Which of 12 crystals that contain titanium has a longitudinal speed of sound of 5.4 km/s, within 0.2 km/s? The longitudinal speed of sound is calculated with PET-OMAD-S in UPET, one candidate at a time.

Each candidate's mean atomic mass is known in advance and listed below.

| candidate | mean atomic mass (u) |
|---|---|
| ScTi (Pmma) | 46 |
| TiWC (I-4m2) | 81 |
| TiRhSb (half-Heusler) | 91 |
| Ti2WMoCN (Pmm2) | 67 |
| Ti2VCN2 (I4/mmm) | 31 |
| TiTaSi2 (P-6m2) | 71 |
| Hf3TiH8 (I4/mmm) | 49 |
| TiRu5W4 (P4/mmm) | 129 |
| Ti4Al3Cu (I4/mmm) | 42 |
| Mg2TiSiO6 (R3) | 22 |
| TiAu (P4/nmm) | 122 |
| Ti3CN2 (P-3m1) | 31 |

Among crystals that contain titanium, earlier results show that a higher mean atomic mass mostly goes with a lower longitudinal speed of sound, and the choice follows this.

First up: Ti4Al3Cu, with a longitudinal speed of sound of 6.4 km/s. Since the result exceeds the target, Ti2WMoCN follows, with a higher mean atomic mass of 67 u, and yields 6.0 km/s. With the value too high, TiWC is tried next for its higher mean atomic mass of 81 u. Result: 5.5 km/s. This is the crystal that was looked for. It meets 5.4 km/s, and the search needed three runs.